Problem: determine the biaxial strain in the (001) plane that gives TaNbO5 (Pm) a volume per atom of 13.62 Å³ ± 0.03 Å³. Method: PBEsol, as run in SIESTA 5.4.2. The setting can take only the values -1.5, -0.75, 0, +0.75 and +1.5 %, and each run uses one of these.

The search starts at 0 %. The result there is 13.76 Å³. Result so far: too high. Physical basis for the next step: stretching a crystal usually gives it more volume. Next setting: -0.75 %, giving 13.62 Å³. This agrees with the target of 13.62 Å³ to within the tolerance, which ends the search after two runs.